Finding a crystal with the wanted density among crystals that contain silver

Which of these 11 crystals that contain silver reaches a density of 6.40 g/cm³, within 0.20 g/cm³? We find out by running r2SCAN in the unnamed plane-wave code on one candidate after another. Here are the candidates with their known mean atomic mass:

| candidate | mean atomic mass (u) |
|---|---|
| InAg2 (R-3m) | 110 |
| InAgAsCl (P3m1) | 83 |
| Ca3Ag3AsP2 (P-62m) | 65 |
| GaAg3 (Cu3Au type) | 98 |
| GaAgSe2 (P3m1) | 84 |
| La2MgTlAg4 (P4/mmm) | 117 |
| Cu2AgSn (P-6m2) | 88 |
| GaAg2BTeSe3 (P1) | 83 |
| Ca3Ag3AsP2 (P3) | 65 |
| SrAg2Ge2 (I4/mmm) | 90 |
| La2GaAg3O6 (C2/m) | 64 |

For crystals that contain silver, earlier results suggest a simple rule: a higher mean atomic mass mostly means a higher density. We follow it here.

First up is Ca3Ag3AsP2 (P-62m), with a density of 5.25 g/cm³.

Since the result is below the target, we pick InAgAsCl, with a higher mean atomic mass of 83 u. Result: 4.92 g/cm³.

The result for InAgAsCl moved away from the target, against the rule of thumb, so the mean atomic mass is not all that counts. We carry on with the search. Since the result is below the target, we pick GaAg3, with a higher mean atomic mass of 98 u. Result: 9.65 g/cm³.

By a linear estimate, the target should sit at a mean atomic mass near 88 u. So we try Cu2AgSn, whose mean atomic mass of 88 u is closest, and obtain 8.28 g/cm³.

The value is too high. Going to a lower mean atomic mass, the next candidate is GaAgSe2 at 84 u, giving 6.36 g/cm³.

Close enough to 6.40 g/cm³. This crystal is the one we were after.